For BeSe (zinc blende), the density should come to 4.484 g/cm³, within 0.030 g/cm³, and the task is to find the pressure that does this. Calculations are made with PBEsol in VASP. The calculations can be set up at 0, 3, 6 and 12 GPa, and at no other settings.

I start at 0 GPa, which gives 4.317 g/cm³.

The value so far is too low. Since pressure raises the density, the next run moves to 3 GPa, which gives 4.472 g/cm³. That is close enough to the target of 4.484 g/cm³, and the search stops after two runs.